The pressure at which Ti2CuAuSi4 (P-4m2) has a mean nearest-neighbour distance of 2.550 Å (tolerance 0.003 Å) is determined from a series of PBEsol calculations with the unnamed code. Calculations are available only at 0, 5, 10 and 15 GPa.

Run 1: 0 GPa, result 2.570 Å. The result is too high. The next setting, 5 GPa, was taken on the side indicated by the fact that pressure usually brings the atoms closer together. It gave 2.550 Å. The deviation from the target 2.550 Å is within the tolerance, so the search stops here.